### The strain along [100] under uniaxial stress at which Mn2CuIr (Pmmm) reaches a target mean nearest-neighbour distance

This entry records a search for the strain along [100] under uniaxial stress that brings the mean nearest-neighbour distance of Mn2CuIr (Pmmm) to 2.576 Å, with a tolerance of 0.001 Å. Each run uses PET-OMat-S in UPET 0.3.1. Runs can be carried out at -2.4, -1.2, 0, +1.2 and +2.4 %, and nowhere in between.

The initial calculation, at 0 %, returns 2.581 Å.

At this stage the result is too high. It is known that stretching a crystal usually moves its atoms apart, so the search moved to -1.2 %, which gave 2.579 Å.

A straight line through the last two runs reaches the target at about -3.0 %. The nearest available setting is -2.4 %, which gives 2.576 Å.

The target is met at -2.4 %, where the value is 2.576 Å. The search took three runs.

Below is the full set of runs, listed in the order performed.

```
strain (%),mean nearest-neighbour distance (Å)
0,2.581
-1.2,2.579
-2.4,2.576
```